The aim of this numerical experiment is to find, among 10 crystals that contain oxygen, one whose Young's modulus is 165 GPa within 7 GPa. The Young's modulus is calculated with PBE in the unnamed code, one candidate at a time.

For each candidate, the volume per atom is already known from previous calculations, as the table shows.

| candidate | volume per atom (Å³) |
|---|---|
| SrMgO2 (Pnma) | 14.2 |
| SrMn2O4 (I4_1/a) | 12.7 |
| LaTi2AuO6 (P4/mmm) | 12.0 |
| Mg4Ti2SiGeO12 (R3) | 10.0 |
| HfSiGeSnO8 (Cmm2) | 10.8 |
| VWO4 (Cmmm) | 10.8 |
| ZrHf2SnO8 (Cm) | 14.4 |
| HfO2 (P2_1/c) | 11.8 |
| Ga2O3 (R-3) | 10.6 |
| GeSn3O8 (P-4m2) | 13.4 |

Earlier results for crystals that contain oxygen show that those with a larger volume per atom mostly have a lower Young's modulus, and this guides the choice of the next candidate. The search starts with SrMgO2, whose Young's modulus is calculated to be 109 GPa. Because the last result is too low, we move to SrMn2O4, whose volume per atom of 12.7 Å³ is smaller. The calculation yields 109 GPa. The result is below the target, so we continue with HfO2, a candidate with a smaller volume per atom (11.8 Å³), and obtain 246 GPa. The straight line through the last two results hits the target near 12.3 Å³ in volume per atom. Of the crystals left, LaTi2AuO6 is nearest, with 12.0 Å³. It comes out at 168 GPa. That agrees with the target of 165 GPa closely enough, so this is the crystal in question, and the search stops.